Using revTPSS in VASP, we calculate the minimum direct gap of 12 crystals that contain silicon one by one until one reaches 3.9 eV within 0.1 eV. A relaxation with PBE precedes these calculations and fixes the structures. For every candidate, we know the mean atomic mass in advance, as the table shows.

| candidate | structure | mean atomic mass (u) |
|---|---|---|
| Ti3Si3N8 | Pm | 24.28 |
| ZrHf2SiO8 | Pmm2 | 50.36 |
| Sc2Si2O7 | C2/m | 23.46 |
| Si5Ge | P3m1 | 35.51 |
| SiO2 | Ima2 | 20.03 |
| HfSi3O8 | Cmmm | 32.56 |
| Li2Al2SiGe3O12 | P1 | 25.29 |
| Si5Ge8Sn3 | Cm | 67.35 |
| Zr3Si3N8 | Pm | 33.57 |
| TiSiC2 | R3m | 24.99 |
| Hf3Si3N8 | Pm | 52.27 |
| SiC | P3m1 | 20.05 |

The choice follows a trend in earlier results for crystals that contain silicon: a higher mean atomic mass usually comes with a smaller minimum direct gap.

1. Zr3Si3N8 comes first and gives 2.0 eV.
2. The value falls short, so we move to SiO2, with a lower mean atomic mass of 20.03 u. It returns 6.2 eV.
3. A linear estimate from the last two results suggests a mean atomic mass of about 27.44 u. Among those left, Li2Al2SiGe3O12 is nearest, at 25.29 u. Its result is 3.9 eV.

The search therefore ends with this crystal after three runs.